Of 14 crystals that contain scandium, which reaches a density of 5.28 g/cm³ (tolerance 0.06 g/cm³)? Each candidate is calculated in turn with PBE in VASP 6.6.1.

Listed below, the mean atomic mass of every candidate, known beforehand.

```
candidate	mean atomic mass (u)
Ba2ScNbO6 (Pmm2)	50.85
Sc3CdC (Pm-3m)	51.86
Sc5In2N7 (C2/m)	39.46
YScN2 (C2)	40.47
Sc8Al2GaInN12 (P-1)	31.93
Sc2InCuO4 (P-6m2)	41.53
SrSc2TiO6 (R32)	32.14
Sc3AlInN5 (C2/m)	34.67
Ba3SrSc2Nb2O12 (P4mm)	48.37
YSc2GaN4 (R3m)	38.07
Y3Sc2Al6InN12 (P31m)	33.39
Y2Sc2GaN5 (I4/mmm)	40.75
Y3Sc3AlN7 (R3m)	37.62
YSc2InN4 (P4mm)	43.71
```

Guide for the search: in crystals that contain scandium, earlier results pair a higher mean atomic mass mostly with a higher density. Run 1: YSc2InN4. Result 5.66 g/cm³. A lower mean atomic mass should lower the result. Candidate YSc2GaN4 (38.07 u) gives 5.33 g/cm³. This crystal meets the target within tolerance, found after two runs. End of search.